**Finding the pressure for a target density in TiWO5 (Pm)**

At which pressure does the density of TiWO5 (Pm) come to 6.516 g/cm³, within 0.010 g/cm³? This is answered with calculations in VASP, using PBEsol. The available settings are limited to 0, 2.5, 5 and 7.5 GPa.

A first calculation at 0 GPa yields 6.224 g/cm³.

The current value is too low. From physics, pressure raises the density. The search therefore moves to 5 GPa. This run gives 6.424 g/cm³.

By a linear estimate, the target lies at about 7.3 GPa. We take the nearest available setting, 7.5 GPa. The result is 6.511 g/cm³.

That meets the target of 6.516 g/cm³. No further runs are needed.

Here is the complete list of runs described above. They appear in the order in which they were carried out.

```
pressure (GPa)  density (g/cm³)
0                         6.224
5                         6.424
7.5                       6.511
```